The target was an in-plane stress of 6.01 GPa for NiS (NiAs type), within 0.60 GPa, reached by varying the biaxial strain in the (0001) plane. The calculations used r2SCAN in VASP. Runs were possible only at -2.4, -1.2, +1.2 and +2.4 %.

The first run, at +1.2 %, gave 2.82 GPa. It is known that more stretching needs more tensile stress. Because the current value was too low, +2.4 % was chosen next. It gave 5.59 GPa. This was close enough to 6.01 GPa to end the search. In total it took two runs.